Aim of this series: pick out, from 14 films that contain silver, a crystal with a surface energy of 1.20 J/m² within 0.03 J/m², calculating one candidate at a time with EAM in LAMMPS.

Earlier calculations had given the mean nearest-neighbour distance for every candidate. These values are listed below.

| candidate | crystal structure | film | mean nearest-neighbour distance (Å) |
|---|---|---|---|
| MgAg2(110) | C2/m | 8.9 Å | 2.84 |
| AgAu5(100) | C2/m | 14.3 Å | 2.82 |
| AgAuPt2(010) | C2/m | 5.6 Å | 2.63 |
| AgAu4(10-11) | R-3m | 9.9 Å | 2.77 |
| TiAgPd2(100) | Pmmn | 6.9 Å | 2.77 |
| AgMo4(010) | Fmmm | 4.4 Å | 2.70 |
| NiAg(11-20) | WC type | 4.0 Å | 2.54 |
| Ag3Pd(11-20) | P-6m2 | 8.5 Å | 2.74 |
| Al4Ag(10-11) | R-3m | 5.0 Å | 2.70 |
| Ni2AgAu(010) | C2/m | 5.5 Å | 2.53 |
| AgAu3(010) | C2/m | 4.3 Å | 2.67 |
| Al4Ag3(11-20) | R3m | 7.3 Å | 2.78 |
| Ti3Ag(111) | Cu3Au type | 7.1 Å | 2.89 |
| TaAgW3(010) | Cm | 4.6 Å | 2.71 |

The next candidate was chosen using earlier results for films that contain silver, in which a larger mean nearest-neighbour distance mostly came with a lower surface energy. Run 1 was on TaAgW3(010). The surface energy came to 1.84 J/m². Result too high. Moved to a larger mean nearest-neighbour distance with Ti3Ag(111) (2.89 Å): 1.20 J/m². Its result lay within the tolerance, so this was the crystal looked for. The search ended after two runs.